The search determines the biaxial strain in the (0001) plane at which the volume per atom of MgZn3O4 (P3m1) reaches 11.42 Å³ to within 0.02 Å³, using PBEsol calculations in VASP. The runs are restricted to -3.6, -2.4, -1.2 and 0 %.

Initially, at 0 %, the value is 11.86 Å³. The result is too high, and because stretching a crystal usually gives it more volume, the correction points toward −2.4 %. The run there gives 11.57 Å³. By a straight line through the two latest runs, the target lies at about −3.6 %, so −3.6 % is next, giving 11.41 Å³. The target of 11.42 Å³ is thus met within the tolerance.